# Target volume per atom of NaIn2AgS4 (C2/m) and the corresponding pressure

A volume per atom of 19.25 Å³, within 0.04 Å³, was sought for NaIn2AgS4 (C2/m) by varying the pressure. All runs were performed with PBEsol in Quantum ESPRESSO. Runs are restricted to the settings 0, 1, 2 and 3 GPa.

The search was begun at 2 GPa, where 19.54 Å³ was obtained. Because pressure lowers the volume per atom, a value that is too high indicates on which side the next setting should lie. Accordingly, 3 GPa was tried, with a result of 19.28 Å³. This result is within the tolerance, so the search was concluded.